At which strain along [111] under uniaxial stress does the density of FeSi (P2_13) reach 6.621 g/cm³, within 0.008 g/cm³? This is answered by calculations with PBEsol in VASP 6.6.1. Only the settings -4.5, -3, -1.5 and 0 % can be computed.

We begin at 0 %, which yields 6.518 g/cm³. Result so far: too low. Physical basis for the next step: stretching a crystal usually lowers its density. Next setting: -1.5 %, giving 6.572 g/cm³.

A straight line through the last two runs reaches the target at about -2.9 %. The nearest available setting is -3 %, which gives 6.625 g/cm³. With 6.625 g/cm³ at -3 %, the target of 6.621 g/cm³ is met. In all, three runs were made.

The following table gives the runs in the sequence in which they were carried out.

```
strain (%),density (g/cm³)
0,6.518
-1.5,6.572
-3,6.625
```